The uniaxial stress of Al2SeS (Pmn2_1) was to be brought to 0.683 GPa, within 0.100 GPa, by choosing the strain along [100] under uniaxial stress. Each run used PBE in VASP 6.6.1. Runs were possible only at -1.6, -0.8, +0.8 and +1.6 %.

The first run, at +1.6 %, gave 1.216 GPa. The last value came out too high. As more stretching needs more tensile stress, the appropriate side was clear, and −0.8 % produced −0.656 GPa. The last two results, joined by a straight line, pointed to about +0.92 %. The nearest setting was +0.8 %, which gave 0.623 GPa. The tolerance was met at this point, and the search for 0.683 GPa was complete.